**Search over biaxial strain in the (0001) plane for a given density of BN (P6_3/mmc)**

The aim is to find the biaxial strain in the (0001) plane at which the density of BN (P6_3/mmc) reaches 2.216 g/cm³, to within 0.005 g/cm³. This is answered with rVV10 calculations in VASP. It should be borne in mind that the workflow permits runs at -1, -0.5, 0, +0.5 and +1 % alone.

At 0 %, the starting point, the result is 2.265 g/cm³.

The value so far is too high. Since stretching a crystal usually lowers its density, the next setting lies on the side this indicates, and +0.5 % gives 2.241 g/cm³.

The last two points, joined by a straight line, meet the target at around +1.02 %. Taking the nearest available setting, +1 %, the result is 2.217 g/cm³.

The result is within tolerance, which concludes the search.